Search for a target isotopically pure lattice thermal conductivity at 300 K among crystals that contain cadmium

Among 12 crystals that contain cadmium, I want the one whose isotopically pure lattice thermal conductivity at 300 K comes to 5.7 W/(m K) within 0.3 W/(m K). The isotopically pure lattice thermal conductivity at 300 K is calculated with r2SCAN in the unnamed plane-wave code, candidate by candidate. I already have the mean atomic mass for each of them:

| candidate | mean atomic mass (u) |
|---|---|
| ZnCdO2 (Pmn2_1) | 52 |
| CdZnS2 (Pmn2_1) | 60 |
| ZnCd5Se6 (P3m1) | 92 |
| Zn5Cd2S7 (R3m) | 55 |
| Cd2HgTe3 (Imm2) | 135 |
| Zn3CdSeS3 (R3m) | 60 |
| MgCd2Te3 (P3m1) | 105 |
| ZnCd3Te4 (P-43m) | 114 |
| Cd5Te2Se2S (R3m) | 101 |
| GaIn3Cd2O8 (R-3m) | 55 |
| MgCd2Se3 (P3m1) | 81 |
| Cd5TeSeS3 (R3m) | 86 |

Earlier results for crystals that contain cadmium show that those with a higher mean atomic mass mostly have a lower isotopically pure lattice thermal conductivity at 300 K. I use this to choose the next candidate.

The first crystal I calculate is ZnCdO2, with an isotopically pure lattice thermal conductivity at 300 K of 9.9 W/(m K). Above target, so I go to Cd5TeSeS3, with a higher mean atomic mass of 86 u, and get 3.9 W/(m K). A straight line through the last two results puts the target at a mean atomic mass of about 76 u. Of the candidates left, MgCd2Se3 is nearest (81 u), and it gives 5.8 W/(m K). This crystal meets the target of 5.7 W/(m K), and the search is over.